**Looking through crystals of space group Ia-3 for the right volume per atom**

The search ran over 11 crystals of space group Ia-3, looking for a volume per atom of 20.88 Å³ within 0.40 Å³. Candidates were calculated one after another with PBEsol in Quantum ESPRESSO. For every candidate the mean atomic mass was on hand from the start, listed in the table below.

| candidate | mean atomic mass (u) |
|---|---|
| Sc2O3 | 27.6 |
| Mn2O3 | 31.6 |
| In2O3 | 55.5 |
| La2O3 | 65.2 |
| Al2O3 | 20.4 |
| Sn | 118.7 |
| Ge | 72.6 |
| Ga2O3 | 37.5 |
| V2O3 | 30.0 |
| Si | 28.1 |
| Y2O3 | 45.2 |

Among crystals of space group Ia-3, earlier results showed a higher mean atomic mass mostly going with a larger volume per atom, and that guided which candidate we picked.

1. The first candidate was La2O3, and its volume per atom came out as 17.99 Å³.
2. The value was too low. Next came Ge, a crystal with a higher mean atomic mass (72.6 u), and it gave 20.87 Å³.

That matched 20.88 Å³, which made this the crystal we had been after.